Target: a transverse speed of sound of 2.6 km/s (tolerance 0.1 km/s) for MgAl (R-3m), adjusted through the share of Al replaced by In. Method: PET-MAD-S 1.6, UPET 0.3.1. The computed settings are restricted to 0, 25, 50, 75 and 100 %.

The initial calculation at 25 % yields 3.0 km/s.

As the value is above the target and its dependence on the setting is not yet known, a further run was made at 0 %, yielding 3.7 km/s.

From a straight line through the previous two runs, the target is expected at about 39 %. The next run was therefore made at 50 % and gives 2.6 km/s.

The deviation from the target of 2.6 km/s is within the tolerance, and the search ends after three runs.

All runs are summarized in the table below, in the sequence in which they were carried out.

```
share replaced (%)  transverse speed of sound (km/s)
25                                               3.0
0                                                3.7
50                                               2.6
```